Li3P (P6_3/mmc): solving for the biaxial strain in the (11-20) plane at a wanted volume per atom

Question: at what biaxial strain in the (11-20) plane does the volume per atom of Li3P (P6_3/mmc) reach 15.3 Å³, within 0.1 Å³? I answered this with r2SCAN calculations in GPAW. Only -1, 0, +1 and +2 % can be run, and nothing in between.

The initial calculation at 0 % gives 14.8 Å³. The last value is too low, and stretching a crystal usually gives it more volume. The next setting is therefore +2 %, with a result of 15.3 Å³. This meets the target within the tolerance. Total: two runs.